Runs with r2SCAN in VASP 6.6.1 are to find the share of Se replaced by S at which the mean nearest-neighbour distance of SrSe (rock salt) is 3.0651 Å, within 0.0060 Å. Settings other than 0, 25, 50, 75 and 100 % cannot be run.

The first setting, 75 %, gives 3.0536 Å. The result is too low. To find the direction, a run at 25 % follows: 3.1112 Å. Between 25 % and 75 % the target is crossed. Next 50 %, giving 3.0830 Å. 50 % and 75 % are neighbouring settings, and the target of 3.0651 Å falls between their results, yet neither result is within tolerance. The search ends without a match. The closest result is 3.0536 Å, for 75 %. Linear interpolation puts the target at about 65 %.

The runs described above are listed below in the order they were made.

| share replaced (%) | mean nearest-neighbour distance (Å) |
|---|---|
| 75 | 3.0536 |
| 25 | 3.1112 |
| 50 | 3.0830 |